We want the biaxial strain in the (0001) plane at which the volume per atom of Si3N4 (P31c) comes to 10.92 Å³, give or take 0.02 Å³, and we are finding it with PBE in VASP. Runs are only possible at -1.5, -0.75, 0, +0.75 and +1.5 %.

First up is the run at -0.75 %, which gives 10.56 Å³.

Our current value is too low, and stretching a crystal usually gives it more volume. That tells us which side to search, so the next setting was +0.75 %, giving 10.79 Å³.

Drawing a straight line through the last two results puts the target near +1.60 %. We ran the closest available setting, +1.5 %, and got 10.91 Å³.

That is within the tolerance, so the search ends here after three runs.